Using HSE06@PBE in GPAW, we vary the biaxial strain in the (010) plane for Y2GeSnO7 (Cm) until its minimum direct gap comes to 5.16 eV, within 0.01 eV. Before these calculations, all structures had been relaxed with PBE. We can run the calculations at -2.25, -1.5, -0.75 and 0 %, and at no other settings.

Our first run is at -0.75 %. It yields 5.10 eV.

The value is below the target. Since one run gives no direction, we try -2.25 % next, which gives 5.16 eV. This is within the tolerance, so the search ends here.